## Pressure needed for a given lattice parameter a in CdS (P6_3mc)

The question here is at which pressure the lattice parameter a of CdS (P6_3mc) reaches 4.110 Å, within 0.002 Å. It is answered with Stillinger-Weber calculations in LAMMPS 22 Jul 2025. Calculations for this entry are available only at 0, 0.5, 1 and 1.5 GPa.

A first calculation at 1.5 GPa returns 4.093 Å. Given that pressure usually shortens the lattice parameters, a result that is too low calls for a move toward 0.5 GPa. The run there gives 4.115 Å.

With the target bracketed by the runs at 0.5 GPa and 1.5 GPa, a setting in between, 1 GPa, is chosen, and it yields 4.104 Å. The search ends without a setting inside the tolerance. The target of 4.110 Å lies between the results for 0.5 GPa and 1 GPa, which are neighbours among the available settings, but both miss it. The closest is 0.5 GPa, with 4.115 Å. Interpolating linearly between them places the target at roughly 0.73 GPa.